Setting the in-plane stress of WMoSe2S2 (P-6m2): a search over biaxial strain in the (0001) plane

The question is which biaxial strain in the (0001) plane brings the in-plane stress of WMoSe2S2 (P-6m2) to 1.1 GPa, within 0.3 GPa. Calculations with PBE+D3(BJ) in the unnamed code answer it. The available settings are limited to -1, -0.5, +0.5 and +1 %.

Starting at -0.5 %, the calculation gives -1.3 GPa.

The last result was too low. Given that more stretching needs more tensile stress, +1 % is chosen next. It yields 2.5 GPa.

By a linear estimate the target lies at about +0.45 %. The next run is at the nearest available setting, +0.5 %: 1.3 GPa.

The result lies within tolerance. Total: three runs.